### A prescribed in-plane stress for Sr2ZrSnO6 (I4/m) and the biaxial strain in the (110) plane required to reach it

For Sr2ZrSnO6 (I4/m), the biaxial strain in the (110) plane is sought at which the in-plane stress amounts to -5.58 GPa, with a tolerance of 0.90 GPa. Calculations with rigid-ion Morse in LAMMPS 22 Jul 2025 serve to find it. The settings open to calculation are restricted to -2, -1, +1 and +2 %.

A first calculation is made at +1 %, giving 3.47 GPa. The value obtained so far is too high. Since more stretching needs more tensile stress, the next run is made at -2 %, which gives -8.16 GPa. A linear estimate from the last two runs places the target at about -1.3 %. The run is therefore made at -1 %, the nearest available setting, and yields -3.85 GPa. No setting meets the tolerance. The settings -2 % and -1 % are neighbours, and their results enclose the target of -5.58 GPa without either coming close enough. Of the two, -1 % comes closest, giving -3.85 GPa. Interpolating linearly between them, the target would be reached at about -1.4 %.